# Going through zinc-doped crystals to match a substitution energy

The goal is to find, among 11 zinc-doped crystals, one with a substitution energy of 3.05 eV to within 0.10 eV. We compute the substitution energy candidate by candidate, using MACE-MPA-0 in MACE 0.3.16.

The table below lists the distance to the site's neighbours of each candidate, known from earlier calculations.

```
candidate   crystal structure                      defect  mean distance to neighbours (Å)
Pd2SiGe                Pmc2_1  Zn-doped, cell of 32 atoms                           2.6899
Nb5Si3                 I4/mcm  Zn-doped, cell of 32 atoms                           2.8153
Al2Ga3InP6               Pmm2  Zn-doped, cell of 24 atoms                           2.3936
Sc2CdS4                   I-4  Zn-doped, cell of 35 atoms                           2.3865
AlN               zinc blende  Zn-doped, cell of 54 atoms                           2.0239
Al2SiO5                  Pnnm  Zn-doped, cell of 32 atoms                           2.1067
ScGaCu2O4               P-3m1  Zn-doped, cell of 32 atoms                           2.1644
LiGa2Pt               Heusler  Zn-doped, cell of 32 atoms                           2.6626
Fe4Co3Ni                Im-3m  Zn-doped, cell of 32 atoms                           2.5100
Al5InSb6                 C222  Zn-doped, cell of 24 atoms                           2.6771
Zr10Al3Sb3              P-62m  Zn-doped, cell of 32 atoms                           3.0510
```

So for zinc-doped crystals, earlier results say the distance to the site's neighbours and the substitution energy mostly move in opposite directions. A larger distance to the site's neighbours tends to mean a lower substitution energy, and we pick on that basis.

1. First up is Zn-doped Pd2SiGe, at 0.01 eV.
2. This undershoots. The search turns to Zn-doped Al2SiO5, whose distance to the site's neighbours is smaller at 2.1067 Å. The result is 5.26 eV.
3. Taking a straight line through the last two results, the target lands at a distance to the site's neighbours near 2.3522 Å, so we try Zn-doped Sc2CdS4, at 2.3865 Å, and get 3.06 eV.

That matches 3.05 eV, so the search ends here after three runs.